Of 8 single layers, the one whose effective electron mass equals 0.14 mₑ to within 0.02 mₑ is to be identified. Calculations are done singly, with PBE using PySCF.

Earlier calculations provide the minimum direct gap for every candidate, as given in the following table.

```
candidate    minimum direct gap (eV)
BiSb3Se6                        0.97
SnPS3                           1.65
BiSb3Te6                        0.93
SiPS3                           1.69
InGeBiTe4                       0.67
GePb3TeSe2S                     1.10
BiSb3S6                         1.29
PbPS3                           2.04
```

Previous results for single layers point to a common tendency, namely that a larger minimum direct gap mostly accompanies a larger effective electron mass. This informs the choice.

The first calculation, for SnPS3, yielded 0.65 mₑ.

The value lies above the target. The next calculation was for GePb3TeSe2S, which has a smaller minimum direct gap (1.10 eV), and the result was 0.14 mₑ.

This identifies the crystal in question, and no further candidates were examined.